### Finding the pressure that gives BaF2 (fluorite) the right lattice parameter a

This search looks for the pressure that brings the lattice parameter a of BaF2 (fluorite) to 6.0538 Å, to within 0.0100 Å, using PBEsol in GPAW 26.7.0. Because runs can only be performed at 0, 2, 4, 6 and 8 GPa, the question comes down to choosing among these settings.

A first calculation at 0 GPa yields 6.1636 Å. It is known that pressure usually shortens the lattice parameters. Since the value found so far is too high, the search shifts accordingly to 4 GPa, where the result is 6.0478 Å. This is within the tolerance of the target value, so no further runs are needed. To reach exactly 6.0538 Å, interpolation between the runs points to about 3.79 GPa.